This entry seeks the share of Al replaced by Ga at which AlAs (rock salt) has a volume per atom of 18.706 Å³. A deviation of 0.050 Å³ is accepted. The runs use PBE in GPAW. The permitted settings are 0, 25, 50, 75 and 100 %. Runs at other settings are not possible.

Run one is at 50 %. It gives 19.174 Å³. The target is lower. With one run only, the way to go is unclear. The next run is at 75 %. It gives 19.417 Å³.

A straight line through the last two runs reaches the target at about 2 %. The nearest available setting is 0 %. It gives 18.709 Å³. The result matches the target of 18.706 Å³ within the tolerance. The search stops after three runs.